The question was at which pressure LiCu2Si (Heusler) would have a volume per atom of 10.68 Å³, to within 0.06 Å³. Calculations with LDA in Quantum ESPRESSO 7.5 were used to answer it. Runs were possible only at the settings 0, 5, 10, 15 and 20 GPa, so the calculations were limited to these values.

A first run was made at 0 GPa. It gave 10.99 Å³. At this point the value was too high. From physics, pressure lowers the volume per atom. Following this, 5 GPa was run next and gave 10.65 Å³. Since this lay within the tolerance, no further runs were needed, and two runs had been made in total.